## A search over biaxial strain in its plane for a chosen minimum direct gap of In3Se2S (single layer)

This search concerned the biaxial strain in its plane needed for In3Se2S (single layer) to reach a minimum direct gap of 1.43 eV, within 0.01 eV. The minimum direct gap was calculated with PBEsol+D3(BJ), using GPAW. Prior to these calculations, r2SCAN had been used to relax the crystal structures. Runs were possible at 0, +0.5, +1 and +1.5 % and at no intermediate or further settings.

At 0 %, the first run gave 1.61 eV. At the outermost setting the value was too high. This left the settings on one side only, and of these +1 % was taken next. It gave 1.43 eV. Since this fell within the tolerance, the search stopped after two runs.